Biaxial strain in the (0001) plane as a control on the minimum optical phonon frequency of TiMoN2 (P6_3/mmc)

At which biaxial strain in the (0001) plane would the minimum optical phonon frequency of TiMoN2 (P6_3/mmc) come to 135.2 cm⁻¹, within 0.5 cm⁻¹? We answered this with PBE runs in the unnamed plane-wave code. The search was limited to the settings for which runs were possible, namely -3, -2, -1 and 0 %.

At 0 %, the first result was 126.3 cm⁻¹. Because the first run, at an extreme setting, already gave a value that was too low, the search could only move in one direction. -2 % came next and gave 132.7 cm⁻¹. From a straight line through the last two points, the target lay at about -2.8 %. The run at -3 %, the nearest setting, gave 135.4 cm⁻¹. That result lay close enough to the target of 135.2 cm⁻¹, so no further runs were made.